# Crystals that contain gallium with a prescribed band gap

Among 12 crystals that contain gallium, one with a band gap of 1.6 eV, within 0.1 eV, is sought. Candidates are calculated one at a time with PBE+D2 in Quantum ESPRESSO. The geometries come from an earlier relaxation with PBE+D3(BJ).

Each candidate's mean atomic mass, known beforehand, is given below.

```
candidate	mean atomic mass (u)
GaGeTe (R-3m)	89.98
GaInSe2 (P3m1)	85.62
NbGaSe4 (P2/m)	79.75
GaInS2 (R3m)	62.17
GaInSe2 (R3m)	85.62
GaIn3Se3S (P3m1)	85.39
Ga3InS4 (P3m1)	56.53
GaAlN2 (P-6m2)	31.18
Ga4Se3S (P3m1)	68.48
GaInSe2 (Cm)	85.62
GaCl (R-3m)	52.59
GaCuCl2F2 (P4mm)	40.36
```

The choice is guided by earlier results for crystals that contain gallium, in which the band gap is mostly smaller where the mean atomic mass is higher.

The first candidate is GaInSe2 (Cm), with a band gap of 0.7 eV.

Since the result is too low, Ga3InS4 is taken next, with its lower mean atomic mass of 56.53 u. It gives 1.2 eV.

A straight line through the two latest results suggests a mean atomic mass near 33.26 u. The remaining crystal closest to it is GaAlN2 (31.18 u), with a result of 1.6 eV.

This crystal matches the target, and the search ends here.